Among 14 crystals of space group Amm2 that contain antimony, we seek one with a Young's modulus of 38.71 GPa to within 4.00 GPa, calculating the Young's modulus with PET-OMat-S in UPET for one candidate at a time. For each candidate, the mean nearest-neighbour distance is already available from earlier calculations and is reported below.

```
candidate    mean nearest-neighbour distance (Å)
AlGa2InSb4                                2.7165
In5Cu3Sn3Sb                               2.7656
Co3Cu3Sb2                                 2.5559
Y3Sc3FeSb2                                2.8932
AlGa3SbAsP2                               2.4405
Al3BSbAs2P                                2.2739
Ga3InSbAs3                                2.5665
Al2Ga2Sb3As                               2.5802
Sr2VSbO6                                  2.0195
In4Sb3P                                   2.7333
Na6SbPTe8                                 2.8691
Ga4In4SbAs7                               2.5710
Ba2AlSb                                   3.2471
GaB3Sb4                                   2.3468
```

Among crystals of space group Amm2 that contain antimony, previous calculations show that a larger mean nearest-neighbour distance generally accompanies a lower Young's modulus. The selection is informed by this correlation. The initial calculation, for GaB3Sb4, returns a Young's modulus of 120.01 GPa. As this exceeds the target, a crystal with a larger mean nearest-neighbour distance is chosen next: Y3Sc3FeSb2, with 2.8932 Å, which gives 85.14 GPa. The result is above the target, so Ba2AlSb, with a larger mean nearest-neighbour distance of 3.2471 Å, is calculated next and gives 38.78 GPa. This crystal therefore meets the criterion of 38.71 GPa, and the search concludes after three runs.